Which share of Mo replaced by W brings NbMo2 (CdI2 type) to the wanted lattice parameter c?

Our target is a lattice parameter c of 2.7513 Å for NbMo2 (CdI2 type), within 0.0005 Å. We vary the share of Mo replaced by W and calculate each setting with LDA in VASP 6.6.1. We restrict the search to 0, 25, 50, 75 and 100 %, since the setup allows runs at these settings only.

We begin with a run at 0 %, which gives 2.7544 Å. At the outermost setting the first run gives a value that is too high. The remaining candidates all lie on one side, and the next run, with 50 %, gives 2.7498 Å. Drawing a straight line through the last two results, we expect the target at about 34 %. The closest setting we can use is 25 %, which gives 2.7523 Å. Between 25 % and 50 %, which sit next to each other among the available settings, the result crosses 2.7513 Å without either run landing within the tolerance. The search reports 25 % as the closest, at 2.7523 Å. Linear interpolation gives about 35 %.